Candidates are 12 crystals of space group R-3 that contain oxygen. Want electronic permittivity at 6.290, within 0.090. PBEsol in VASP 6.6.1, one at a time.

Earlier calculations give the band gap of each candidate. They are listed below.

\begin{tabular}{lr}
\hline
candidate & band gap (eV) \\
\hline
KAlC2O6 & 4.64 \\
Li8PtO6 & 2.18 \\
LaMg2TaO6 & 4.29 \\
KSbO3 & 2.80 \\
Li8SnO6 & 4.04 \\
CaSnO3 & 3.04 \\
CaAl2SnO6 & 4.02 \\
Ca3WO6 & 3.36 \\
TeSO6 & 1.35 \\
Al6MoO12 & 2.45 \\
NaLiN2O6 & 3.00 \\
LuInO3 & 2.61 \\
\hline
\end{tabular}

We pick using a trend seen before in crystals of space group R-3 that contain oxygen. Those with a larger band gap mostly have a lower electronic permittivity. The trend is not assumed beyond crystals of space group R-3 that contain oxygen.

First candidate: KAlC2O6. Electronic permittivity: 2.605. Too low a result points to a smaller band gap, and TeSO6, at 1.35 eV, is calculated next, yielding 6.326. So this crystal meets the target of 6.290. Search finished after two runs.